**Searching crystals that contain hafnium for a target formation energy**

We search 10 crystals that contain hafnium for a formation energy of -3.1371 eV/atom within 0.1000 eV/atom, calculating each candidate separately with PBE in VASP. From earlier calculations, the mean nearest-neighbour distance of every candidate is known:

| candidate | structure | mean nearest-neighbour distance (Å) |
|---|---|---|
| HfPbO2F2 | R3m | 2.1802 |
| HfTiCd2O6 | I4/m | 2.0627 |
| HfTiO4 | P4/nbm | 1.9304 |
| Zr3Hf2TaN6 | P3m1 | 2.2565 |
| HfNbGe2 | R-3m | 2.6557 |
| LaHfAlPbO6 | F-43m | 2.1090 |
| Hf2NbAl3C6 | C2 | 2.1988 |
| HfPbO4 | P-4m2 | 2.1036 |
| Zr2HfTiS8 | C2/m | 2.5003 |
| HfTi3O8 | C222 | 1.9549 |

Earlier results for crystals that contain hafnium show that those with a larger mean nearest-neighbour distance mostly have a higher formation energy. This guides the choice among the candidates.

For HfPbO4, the first candidate, the calculation yields -2.1373 eV/atom. The result exceeds the target. We pick HfTi3O8, with a smaller mean nearest-neighbour distance of 1.9549 Å, and obtain -3.1831 eV/atom. This is the crystal the search looks for, so the search stops.